For Ga2NiSe4 (I-42m), the biaxial strain in the (001) plane giving a volume per atom of 24.24 Å³ within 0.02 Å³ is located with PBE calculations in GPAW 26.7.0. Results can be obtained at -0.5, 0, +0.5 and +1 % and at no intermediate or additional settings.

Starting at 0 %, the result is 24.36 Å³.

It is known that stretching a crystal usually gives it more volume. With the current value too high, -0.5 % was therefore chosen next, and 24.24 Å³ was obtained. With this, 24.24 Å³ is matched within the tolerance after two runs, and the search is closed.